The question is at which pressure the density of AlGaBN3 (P3m1) reaches 4.501 g/cm³, within 0.004 g/cm³. We answer it with PET-MAD-S 1.6 calculations in UPET. Only 0, 1.5, 3 and 4.5 GPa are possible settings for a run here.

Starting from 0 GPa, we obtain 4.470 g/cm³. So far the result is too low. The physics helps here: pressure raises the density. Following that, we run 1.5 GPa and obtain 4.499 g/cm³. That is inside the tolerance. No further runs are needed.